Finding the biaxial strain in the (0001) plane that gives NaLiS2 (P6_3/mmc) a chosen mean nearest-neighbour distance

Using PBE in ABINIT, we look for the biaxial strain in the (0001) plane that brings the mean nearest-neighbour distance of NaLiS2 (P6_3/mmc) to 2.4518 Å, within 0.0010 Å. You may choose only among 0, +0.75, +1.5 and +2.25 %, since no other settings can be run.

At +1.5 %, the first run gives a value of 2.4669 Å. At this point the value is too high. It is known that stretching a crystal usually moves its atoms apart, so the search moves to 0 %. The result there is 2.4523 Å. This meets the tolerance, and the search finishes.